Which of the crystals that contain scandium reaches the wanted band gap

Out of 12 crystals that contain scandium, one with a band gap of 0.28 eV is sought, within 0.07 eV. Each candidate is calculated in turn with PBE in GPAW 26.7.0. The mean atomic mass of every candidate is known beforehand:

| candidate | structure | mean atomic mass (u) |
|---|---|---|
| Y4ScInN6 | Cm | 50 |
| KScTaBiO6 | P4mm | 57 |
| ScNiAu2O4 | P-3m1 | 70 |
| CaSc2HfO6 | P4/mmm | 40 |
| ScV | CsCl type | 48 |
| ScAl3N4 | Pm | 23 |
| ScAlBi2 | R-3m | 122 |
| ScInS3 | P6_3/mmc | 51 |
| Sc2MnSe4 | spinel | 66 |
| ScAuPb2 | Heusler | 164 |
| ScN | rock salt | 29 |
| ScCrO3 | R32 | 29 |

In crystals that contain scandium, as earlier results show, the band gap mostly falls as the mean atomic mass rises: a higher mean atomic mass goes with a smaller band gap. This guides the search.

The search starts with ScNiAu2O4, which gives 0.00 eV.

Since the value is too low, Sc2MnSe4 is chosen next for its lower mean atomic mass, 66 u. It gives 0.32 eV.

The result meets the target value 0.28 eV. This crystal is the one sought, found after two runs.